We want the biaxial strain in the (0001) plane at which CoNiMoSi3 (R3m) has a mean nearest-neighbour distance of 2.3391 Å, within 0.0020 Å. To find it, runs are made with PET-OMAD-S in UPET 0.3.1. Calculations can be run only at the following settings: -0.8, 0, +0.8 and +1.6 %.

At 0 %, the starting point, the result is 2.3182 Å. As things stand the result is too low. We know that stretching a crystal usually moves its atoms apart, and this points towards +1.6 %. That setting gives 2.3390 Å. Since this is close enough to 2.3391 Å, the search ends at this point.